I looked for the share of Fe replaced by Pd that brings the volume per atom of Fe2CoNi (P-6m2) to 11.893 Å³, within 0.100 Å³, using EAM in LAMMPS and trying one setting after another. Runs are possible only at 0, 33.3, 50, 83.3 and 100 %, so that is the set of settings to choose from.

To begin with I tried 0 %, which gave 11.276 Å³. With the first run at the very end of the range and its value too low, there was just one direction left to go. 33.3 % came next and gave 11.958 Å³. This run, at 33.3 %, gave 11.958 Å³, which is close enough to 11.893 Å³, and so two runs were enough.